This search targets a band gap of 5.378 eV (within 0.006 eV) for Sr2ZrHfO6 (I4/m), varying the biaxial strain in the (110) plane. All runs use HSE06 in VASP. All structures had been relaxed with PBE before these calculations. Runs can be performed at -3, -2, -1 and 0 %, but not at any intermediate setting.

The first calculation, at 0 %, yields 5.359 eV. Our first choice was an extreme setting, and its result was too low. All remaining candidates therefore lie on one side, and -2 % comes next, with a result of 5.420 eV. By a linear estimate the target lies near -0.6 %. The nearest setting we can use is -1 %, which gives 5.389 eV. The search ends without a match. Results for -1 % and 0 %, two adjacent settings, enclose 5.378 eV but both miss the tolerance. We report -1 %, at 5.389 eV, as the closest, and estimate from a straight line that the target would be reached at about -0.6 %.